Target: a density of 4.316 g/cm³, within 0.200 g/cm³. Candidates: 11 crystals that contain zirconium. Method: PBEsol in Quantum ESPRESSO, one candidate per run. The candidates and their known mean atomic masses:

```
candidate             mean atomic mass (u)
ZrHfSi3GeN8 (Pm)                     38.48
Zr2TiNiSi4 (Pm)                      50.17
ZrSO (P4/nmm)                        46.43
Zr3Ti3In2C2 (P-4m2)                  67.09
ZrHfNb4N6 (C2/m)                     60.45
Li4ZrTiSi2O10 (P4mm)                 21.28
ZrHf2CN2 (P3m1)                      81.37
ZrTiSiGe (Pm)                        59.95
Zr3CN (R-3)                          59.94
ZrSiO4 (I-4m2)                       30.55
ZrGeC2 (P3m1)                        46.97
```

Earlier results for crystals that contain zirconium show that those with a higher mean atomic mass mostly have a higher density. This guides the choice of candidates. The search starts with Zr3Ti3In2C2, which gives 6.646 g/cm³. Too high. A crystal with a lower mean atomic mass is chosen, Zr2TiNiSi4 (50.17 u), and gives 5.498 g/cm³. By a linear estimate, the target corresponds to a mean atomic mass of about 32.75 u. Among the remaining crystals, ZrSiO4 at 30.55 u is closest. It gives 4.455 g/cm³. This crystal is the one sought, and the search stops after three runs.